Here the biaxial strain in its plane is varied until the mean nearest-neighbour distance of Bi2Te3 (single layer) lies within 0.0007 Å of 3.0883 Å. Every run uses PET-OMat-S+D3(BJ) and the program UPET. The settings at which a run can be made are -1, -0.5, 0, +0.5 and +1 %, and none besides.

We begin at 0 % and obtain 3.0913 Å. It is known that stretching a crystal usually moves its atoms apart. With the present result too high, that points us towards −1 %, and the calculation there gives 3.0843 Å. From a linear estimate, about −0.43 % should hit the target. The closest available setting is −0.5 %, and its result is 3.0878 Å. That result is close enough to the target of 3.0883 Å, and the search ends after three runs.